## Finding a target minimum direct gap among crystals that contain gallium

A minimum direct gap of 2.7 eV, within 0.1 eV, is looked for among 9 crystals that contain gallium. Candidates are calculated singly with PBE in VASP. For reference, mean nearest-neighbour distance is listed below for all candidates, taken from calculations made earlier.

| candidate | structure | mean nearest-neighbour distance (Å) |
|---|---|---|
| GaAl3As4 | P-4m2 | 2.4825 |
| GaIn3P4 | Pm | 2.4846 |
| AlGa3As2P2 | Pmm2 | 2.4188 |
| Ga5In3P8 | P3m1 | 2.4273 |
| Ga6As5P | Cm | 2.4451 |
| YAl4GaN6 | P3m1 | 1.9370 |
| Ga3AlN4 | R-3m | 2.1023 |
| Ga5AsP4 | R3m | 2.3907 |
| YGaN2 | R-3m | 2.2765 |

Among crystals that contain gallium, a larger mean nearest-neighbour distance has mostly been found together with a smaller minimum direct gap in earlier results. The choice of the next candidate was guided by this.

1. For Ga3AlN4, the first candidate, a minimum direct gap of 1.4 eV is calculated.
2. Since the value is too low, a smaller mean nearest-neighbour distance is looked for. YAl4GaN6 (1.9370 Å) is chosen and gives 2.7 eV.

The target of 2.7 eV is met within the tolerance, so this crystal is the one that was looked for.